The question was what strain along [100] under uniaxial stress brings the transverse strain of Zn6TeS5 (Cm) to -0.3 %, give or take 0.1 %. I searched for the answer with PET-OMAD-S in UPET. Runs are possible only at -2, -1, +1 and +2 %.

I started at +2 % and got -0.6 %.
The value so far was too low. Since a crystal that is stretched in one direction usually shrinks across it, I knew which side to go to, and the next run at -1 % gave 0.3 %.
From a linear estimate based on the last two results, the target should lie near +1.0 %. I ran the closest available setting, +1 %, and got -0.3 %.
This meets the target of -0.3 % within the tolerance, and I ended the search after three runs.